# How the number of layers was adjusted to set the band gap of GaInSe2 (P-3m1)

We searched for the number of layers at which GaInSe2 (P-3m1) had a band gap of 1.08 eV, allowing a deviation of 0.05 eV. All runs used PBEsol+D3(BJ) in SIESTA 5.4.2. As a first step, done beforehand, the crystal structures had been relaxed with PBE+D3(BJ). We restricted ourselves to 1, 2, 3 and 4 layers, because no calculations could be carried out at any other setting.

We started at 1 layer and got 1.64 eV. We had started at one end of the range, and the result there was already too high. Because no setting lay further out on that side, the search could only continue in the other direction. The next run used 3 layers and returned 0.84 eV. Between 1 layer and 3 layers the value had crossed the target. A run at 2 layers, between the two, gave 1.08 eV. That result fell within the tolerance of the target, and we ended the search after three runs.